Calculations with MACE-MPA-0 in MACE, one candidate at a time, are used to find which of 13 crystals that contain copper has a maximum zone-centre phonon frequency without LO shift of 212.17 cm⁻¹, within 10.00 cm⁻¹. The following table gives the known mean atomic mass of each candidate.

```
candidate      structure  mean atomic mass (u)
Cu4Hg2GeSnTe8       Amm2                   117
NiCu4AgSn2          Amm2                    82
CeCu2Si2          I4/mmm                    65
LiYCu4             F-43m                    58
Ni3Cu3Sn2            R3m                    76
CdCu3O4             P3m1                    46
Zn4Cu               C2/m                    65
CdCuSnO3            Pmm2                    57
Cu2Ag3            P4/nmm                    90
Ga2CuSiN4          P-6m2                    36
AlNiCu             I-4m2                    50
Cu3IBr2            P-3m1                    80
Cu5Se2S3             R3m                    57
```

Since earlier results for crystals that contain copper show the maximum zone-centre phonon frequency without LO shift mostly falling as the mean atomic mass rises, we choose candidates with this in mind.

The first candidate is CdCuSnO3, and its maximum zone-centre phonon frequency without LO shift comes out as 554.22 cm⁻¹.

Since the value is too high, we look for a higher mean atomic mass. Cu2Ag3, at 90 u, gives 211.50 cm⁻¹.

This crystal meets the requirement, and we stop here after two runs.